**Search over strain along [001] under uniaxial stress for a chosen density of WMo2Si6 (C222)**

The question here is which strain along [001] under uniaxial stress brings the density of WMo2Si6 (C222) to 7.56 g/cm³, within 0.01 g/cm³. I ran r2SCAN in VASP 6.6.1 to find it. The available runs cover -2.4, -1.6, -0.8 and 0 % and nothing in between.

My first calculation is at 0 %. It gives 7.53 g/cm³. With the value too low, I used what is known from physics: stretching a crystal usually lowers its density. That pointed me to -1.6 %, and the run gave 7.59 g/cm³. The linear estimate from the last two points is -0.80 %. I take -0.8 % as the nearest available setting. It gives 7.56 g/cm³. That is close enough, so no further runs were needed.